Matching a target Debye temperature within a set of crystals of space group Cmm2

Out of 9 crystals of space group Cmm2, which one has a Debye temperature of 269.3 K, to within 20.0 K? I calculated the candidates one by one with PBEsol in GPAW. For each candidate, the known mean atomic mass is given in the following table.

| candidate | mean atomic mass (u) |
|---|---|
| Zn3PbSe2S2 | 78 |
| Si5Sn3 | 62 |
| Zn3CdSe2S2 | 66 |
| Hf2GeSnO8 | 56 |
| Zr2GeSnO8 | 42 |
| Si2GeSnO8 | 31 |
| Al3GaSb2As2 | 68 |
| Ti2GeSnO8 | 35 |
| Ba2TeS5 | 70 |

To choose the next candidate, it helps that for crystals of space group Cmm2 a higher mean atomic mass has mostly gone with a lower Debye temperature in earlier results.

I started with Zn3PbSe2S2, whose Debye temperature comes out as 179.5 K.

Since the result is too low, I moved to a crystal with a lower mean atomic mass, namely Al3GaSb2As2 (68 u), which gives 312.0 K.

Drawing a straight line through the last two points, the target corresponds to a mean atomic mass near 71 u. The nearest remaining crystal is Ba2TeS5 (70 u), which gives 276.6 K.

That is within tolerance, so this crystal is the answer to the search.